At which biaxial strain in its plane does the minimum optical phonon frequency of AlN (single layer) come to 413.38 cm⁻¹, within 1.00 cm⁻¹? This question is addressed by PBE calculations performed with GPAW 26.7.0. Runs are available exclusively at -1.6, -0.8, 0, +0.8 and +1.6 %, and no intermediate settings were examined.

The first calculation, at 0 %, gives 408.13 cm⁻¹. With the result too low and only one point available, the trend cannot be inferred, so we also calculate at -1.6 %, obtaining 392.65 cm⁻¹. The last two runs, joined by a straight line, indicate a setting of about +0.54 %. The nearest available choice is +0.8 %, returning 413.81 cm⁻¹. As this matches 413.38 cm⁻¹ within the tolerance, the procedure is complete after three runs.